The task is to find, among 11 films with (11-20) faces, a crystal with a surface energy of 0.397 J/m², to within 0.070 J/m². Each candidate is calculated separately with PET-MAD-S 1.6+D3(BJ) in UPET. Previous calculations provide the mean nearest-neighbour distance of each candidate. The table lists them.

```
candidate         crystal structure    film  mean nearest-neighbour distance (Å)
Zn2TeSe(11-20)                 P3m1   8.3 Å                                2.449
Al2InBP4(11-20)                P3m1   9.4 Å                                2.210
ScAl2InN4(11-20)               R-3m   6.2 Å                                1.944
YAlO3(11-20)                   R-3c  10.6 Å                                1.932
CdZnS2(11-20)                  P3m1   7.9 Å                                2.331
CdSe(11-20)                wurtzite   8.6 Å                                2.591
CsLaNF(11-20)                   R3m   7.7 Å                                2.465
Al3GaAsP3(11-20)                R3m   9.7 Å                                2.345
VAlC2(11-20)                    R3m   4.9 Å                                1.846
AlBSbAs(11-20)                  R3m   5.8 Å                                2.180
AlGaSbP(11-20)                  R3m   4.1 Å                                2.384
```

Within films with (11-20) faces, earlier results show that the surface energy is mostly lower when the mean nearest-neighbour distance is larger. Candidates are chosen with this in mind.

1. For CdZnS2(11-20), the first candidate, the calculation gives 0.520 J/m².
2. This is too high, so the next candidate has a larger mean nearest-neighbour distance: AlGaSbP(11-20), with 2.384 Å. It gives 0.677 J/m².
3. With AlGaSbP(11-20) the result got worse, contrary to the rule of thumb. This shows that the mean nearest-neighbour distance is only a rough guide. We continue. We need a lower value and therefore a larger mean nearest-neighbour distance. The next candidate, Zn2TeSe(11-20) (2.449 Å), yields 0.436 J/m².

This is the crystal the search was looking for.